Calculations with MACE-MPA-0 in MACE 0.3.16 are used to determine the biaxial strain in the (0001) plane at which CaHfAs2 (R-3m) attains a volume per atom of 22.63 Å³, to within 0.03 Å³. Runs are possible at no settings other than -1, -0.5, 0, +0.5 and +1 %, so the question can be answered only to within the spacing of this set.

At 0 %, the starting point, the result is 22.90 Å³. It is known that stretching a crystal usually gives it more volume. With the current value too high, this fixes the side on which the search must continue, and the run with −0.5 % returned 22.76 Å³. Taking the last two results as lying on a straight line gives an estimate of about −0.96 % for the target. The closest setting available is −1 %, where the calculation gives 22.61 Å³. With this value inside the tolerance, the search comes to an end.